This section describes a search for the biaxial strain in the (001) plane that brings the volume per atom of ZrHf3O8 (P1) to 11.04 Å³, within 0.01 Å³. All runs use PBEsol in VASP. Calculations are available only at the following settings: 0, +0.5, +1 and +1.5 %.

At 0 %, the starting point, the calculation returns 10.97 Å³. The present value is too low. As stretching a crystal usually gives it more volume, the appropriate next setting is +1 %. The calculation at this setting gives 11.11 Å³.

A linear estimate based on the last two results places the target near +0.50 %. The run is made at the closest available setting, +0.5 %, and yields 11.04 Å³. The deviation from 11.04 Å³ is within the tolerance. The search is therefore complete after three runs.